The goal is an effective electron mass of 0.417 mₑ, within 0.020 mₑ, among 10 crystals that contain hafnium. Each candidate is calculated in turn, using LDA in VASP. Structural relaxation was done separately, with PBE.

The table below lists the minimum direct gap for each candidate, as known from earlier calculations.

\begin{tabular}{lrr}
\hline
candidate & structure & minimum direct gap (eV) \\
\hline
CaHfAl2O6 & R32 & 3.690 \\
ZrHfGe2O8 & P2 & 3.279 \\
ZrHfTi2O8 & P2 & 2.715 \\
ZrHfSn2O8 & Pmmm & 1.659 \\
ZrHfSn2O8 & Cmm2 & 2.356 \\
Hf3N4 & Fd-3m & 0.942 \\
HfZn2O4 & spinel & 2.417 \\
Hf3Ti3N8 & Imm2 & 0.868 \\
HfGeO4 & Pmmn & 1.640 \\
SrHfAl2O6 & R32 & 3.528 \\
\hline
\end{tabular}

The choice is guided by earlier results for crystals that contain hafnium: where the minimum direct gap is larger, the effective electron mass is mostly larger as well.

We start with ZrHfGe2O8, which gives 0.635 mₑ. The value lies above the target. Next is ZrHfSn2O8 (Cmm2), whose minimum direct gap of 2.356 eV is smaller, and it gives 0.427 mₑ. That matches the target of 0.417 mₑ, and the search among crystals stops here.